### Screening crystals of space group Imm2 by minimum direct gap

Which of 8 crystals of space group Imm2 had a minimum direct gap of 1.682 eV, within 0.030 eV? We calculated one candidate after another with SCAN in GPAW 26.7.0. The structures had been relaxed beforehand with PBEsol.

Each candidate's mean atomic mass, known beforehand, is listed here.

| candidate | mean atomic mass (u) |
|---|---|
| Al2GaSbAs2 | 65.88 |
| Al2InP3 | 43.62 |
| AlGa2AsP2 | 50.55 |
| Ga2InP3 | 57.86 |
| Al2InSbAs2 | 73.40 |
| Al4GaP5 | 33.25 |
| AlGa2P3 | 43.23 |
| AlGaInN3 | 42.26 |

Among crystals of space group Imm2, earlier results had shown that the minimum direct gap was mostly smaller where the mean atomic mass was higher. We used this to pick candidates.

For the first candidate, Al2GaSbAs2, the minimum direct gap came out as 1.335 eV. This was too low, so the next candidate had a lower mean atomic mass: AlGa2AsP2, at 50.55 u. It gave 2.115 eV. The linear estimate pointed to a mean atomic mass of about 59.06 u. Among the remaining candidates, Ga2InP3 was nearest with 57.86 u, and it gave 1.728 eV. The search ended without a match. Going by the results so far and the rule that guided the search, the wanted crystal should have had a mean atomic mass between 57.86 u and 65.88 u, but none of the untried candidates fell in that range. The closest result was that of Ga2InP3, at 1.728 eV.